At what pressure does the minimum optical phonon frequency of TiCoAs (half-Heusler) reach 243.6 cm⁻¹, within 1.0 cm⁻¹? We answer this with calculations using PET-OMat-S in UPET. Only the following settings are available for runs: 0, 2.5, 5 and 10 GPa.

The run at 2.5 GPa comes first and gives 251.3 cm⁻¹. The value is above the target. With only one run we do not yet know the direction, so we try 5 GPa and obtain 258.6 cm⁻¹.

If the value changes linearly, the target lies at about −0.1 GPa. So we take 0 GPa, the nearest setting, and find 243.0 cm⁻¹. That is within the tolerance, and the search is complete.